The aim of this search is to find which of 13 crystals of three elements has a mean nearest-neighbour distance of 2.4149 Å, within 0.0300 Å. The mean nearest-neighbour distance is calculated for one candidate at a time with PBE in VASP. For all candidates the mean atomic mass is available in advance. The values are as follows.

\begin{tabular}{lrr}
\hline
candidate & structure & mean atomic mass (u) \\
\hline
PdPtGe & P-62m & 124.7 \\
Nb2AsP & Cm & 72.9 \\
YRu3B2 & P6/mmm & 69.0 \\
Ga2In3As5 & Cm & 85.9 \\
Al5Ni3Cu2 & C2/m & 43.8 \\
TaNbS5 & I4mm & 62.0 \\
SrHBr & P4/nmm & 56.2 \\
Mg2CdO3 & P3m1 & 34.8 \\
NiPt2Si6 & P-3m1 & 68.6 \\
Nb2Ru3N5 & R-3m & 55.9 \\
MnPdSb & half-Heusler & 94.4 \\
MnMoN & I4\_1md & 55.0 \\
SiGe2Sn & C2/m & 73.0 \\
\hline
\end{tabular}

Earlier results for crystals of three elements show that those with a higher mean atomic mass mostly have a larger mean nearest-neighbour distance, and this guides the choice of candidates.

The search started from PdPtGe, for which the calculated mean nearest-neighbour distance is 2.5378 Å. Since the value exceeds the target, the next candidate was chosen with a lower mean atomic mass. This is Ga2In3As5, at 85.9 u, and the result was 2.5465 Å. The outcome for Ga2In3As5 departs from the rule of thumb, as it moved away from the target. This shows that mean atomic mass alone does not decide the matter. The search goes on. Because the result is too high, a candidate with a lower mean atomic mass followed, namely Nb2AsP with 72.9 u. The calculated value is 2.5607 Å. The result for Nb2AsP did not follow the rule of thumb and moved away from the target. The mean atomic mass is therefore not the sole determinant, and the search continues. Because the result is too high, a candidate with a lower mean atomic mass followed, namely Nb2Ru3N5 with 55.9 u. The calculated value is 2.1611 Å. A linear estimate from the last two results suggests a mean atomic mass of roughly 66.7 u. The closest remaining candidate is NiPt2Si6, with 68.6 u, whose calculation yielded 2.4193 Å. As this agrees with the target of 2.4149 Å, the crystal in question is the one sought, found after five runs.